# Search among crystals of four elements for a target elastic constant C33

This entry searches 11 crystals of four elements for an elastic constant C33 of 252.0 GPa within 20.0 GPa. Each candidate is calculated in turn with PBEsol in the unnamed plane-wave code. Known mean nearest-neighbour distance of the candidates, from earlier calculations:

```
candidate           mean nearest-neighbour distance (Å)
Ba2SrRuSe6 (R-3)                                  2.677
Ca2AlAgS4 (I-42m)                                 2.408
GaInCu2O4 (P-3m1)                                 1.895
Zn5CdTe5Se (P3m1)                                 2.600
MgZnCd2Te4 (I-4)                                  2.698
ZrNbCN (P3m1)                                     2.229
Ti2Ta2VC5 (R-3m)                                  2.154
GaInCdTe4 (I-4)                                   2.687
ZnAu2GeTe4 (I-4)                                  2.650
Ga2AgAsSe2 (I-4m2)                                2.470
Ba2MnFeO6 (P4/mmm)                                2.100
```

In earlier results for crystals of four elements, those whose mean nearest-neighbour distance is larger mostly have a lower elastic constant C33. The selection follows this rule, restricted to crystals of four elements.

First candidate: GaInCu2O4, giving 413.8 GPa.

This is too high, so a crystal with a larger mean nearest-neighbour distance is next: Ba2MnFeO6, with 2.100 Å. It gives 255.2 GPa.

The search stops here, since this crystal meets the target. Total: two runs.